The question in this section is which of 10 crystals that contain oxygen has a volume per atom of 11.08 Å³, to within 0.20 Å³. The volume per atom was calculated one candidate at a time with PBE+D3(BJ) in VASP. The mean atomic mass was already available for all the candidates and is listed below.

\begin{tabular}{lrr}
\hline
candidate & structure & mean atomic mass (u) \\
\hline
TaWO4 & P-6m2 & 71 \\
MgSiI2O2 & Pmm2 & 56 \\
VOF3 & Pnc2 & 25 \\
MgZnH4O4 & P2/m & 16 \\
AgSbH4O4 & P2/m & 30 \\
Ca2ZnCdO4 & P4/mmm & 40 \\
LiHO & P4/nmm & 8 \\
ZrHfSi2O8 & Pmm2 & 38 \\
CuP2HO6 & R32 & 22 \\
MgZnO2 & P-4m2 & 30 \\
\hline
\end{tabular}

Among crystals that contain oxygen, previous results show that the volume per atom is mostly larger where the mean atomic mass is higher, so the choice was guided by the mean atomic mass.

I began with CuP2HO6, which gives 7.43 Å³.

Since the result is too low, I moved to Ca2ZnCdO4, whose mean atomic mass is higher at 40 u, and this gives 12.77 Å³.

As this is too high, a crystal with a lower mean atomic mass was needed, and AgSbH4O4, at 30 u, gives 10.84 Å³.

As this is too low, a crystal with a higher mean atomic mass was needed, and ZrHfSi2O8, at 38 u, gives 11.04 Å³.

The result is within the tolerance of the target, which means this is the crystal being looked for. The search took four runs.